# Screening crystals that contain nitrogen for a target degree of spin polarisation near the Fermi level

There are 10 crystals that contain nitrogen. We need one with a degree of spin polarisation near the Fermi level of 8.96 % within 1.00 %. Each candidate is run separately with PBE in CP2K 2026.2. All geometries come from a prior relaxation with LDA. Candidates and their known mean atomic mass:

| candidate | mean atomic mass (u) |
|---|---|
| TaNbCr2CN3 (P4mm) | 54.0 |
| Mn6GaAgN2 (Fm-3m) | 53.5 |
| Mn6ZnCuN2 (P4/mmm) | 48.7 |
| Mn6ZnAuN2 (P4/mmm) | 62.0 |
| Mn2CrGaN (P4/mmm) | 49.1 |
| RbYCuN2 (P-4m2) | 53.2 |
| NaMn6ZnN2 (P4/mmm) | 44.6 |
| Mn6ZnAgN2 (P4/mmm) | 53.1 |
| ZrCr4N5 (I4/mmm) | 36.9 |
| Mn6ZnGaN2 (Fm-3m) | 49.3 |

Earlier results for crystals that contain nitrogen show that a higher mean atomic mass mostly goes with a lower degree of spin polarisation near the Fermi level. This guides the choice.

Start: Mn6ZnGaN2, with a degree of spin polarisation near the Fermi level of 30.44 %. Too high. Next is a crystal with a higher mean atomic mass: TaNbCr2CN3, at 54.0 u. It gives 5.83 %. A linear estimate puts the target at about 53.4 u in mean atomic mass. The nearest candidate left is Mn6GaAgN2, with 53.5 u. Result: 9.60 %. This crystal fits the target 8.96 %. The search ends here, after three runs.